### Finding a target effective electron mass among crystals of three elements

This section looks for an effective electron mass of 0.93 mₑ, within 0.05 mₑ, among 15 crystals of three elements. We compute the effective electron mass of each candidate separately, with r2SCAN in VASP. These calculations start from structures relaxed beforehand with PBEsol.

Earlier calculations give the minimum direct gap of each candidate. The table lists these values.

\begin{tabular}{lr}
\hline
candidate & minimum direct gap (eV) \\
\hline
YInN2 (P-4m2) & 1.9 \\
CaZrO3 (P4mm) & 4.4 \\
Ba3Zr2S7 (I4/mmm) & 1.0 \\
ZrSO (P2\_13) & 3.5 \\
La3ScO6 (P3m1) & 3.9 \\
YScO3 (P3m1) & 4.6 \\
LaScO3 (P2/m) & 3.5 \\
HfSn3O8 (Pmmm) & 1.6 \\
Cd5TeS4 (I-4m2) & 1.0 \\
MgTa2O6 (P4\_2/mnm) & 3.4 \\
YTaO4 (P2\_1) & 3.8 \\
AlGaO3 (Cm) & 4.0 \\
Si3SnO8 (P3m1) & 3.8 \\
Mg5TeS4 (I-4m2) & 2.5 \\
LuNbO4 (I4\_1/amd) & 4.5 \\
\hline
\end{tabular}

Among crystals of three elements, earlier results link a larger minimum direct gap to a larger effective electron mass in most cases. This guides the search. The first candidate is Ba3Zr2S7. Its effective electron mass comes out at 0.27 mₑ. This is too low. So a crystal with a larger minimum direct gap is next: Mg5TeS4, with a minimum direct gap of 2.5 eV. It gives 0.31 mₑ. This lies below the target. We therefore try AlGaO3, whose minimum direct gap is larger, at 4.0 eV. Its result is 0.34 mₑ. Too low. The next candidate should have a larger minimum direct gap. YScO3, at 4.6 eV, gives 0.96 mₑ. The crystal matches the target within the tolerance. The search ends.